Target for this search: a density of 12.260 g/cm³ for Hf5NbC3N3 (P3m1), within 0.007 g/cm³, set by choosing the biaxial strain in the (0001) plane. The runs are done with CHGNet 0.3.0 in the chgnet package. At present, the calculations can be carried out at -0.5, 0, +0.5 and +1 % only.

A first run at 0 % comes out at 12.308 g/cm³.

The value so far is too high. Because stretching a crystal usually lowers its density, the next run uses +0.5 %, which gives 12.260 g/cm³. This meets the target: at +0.5 % the value is 12.260 g/cm³, after two runs.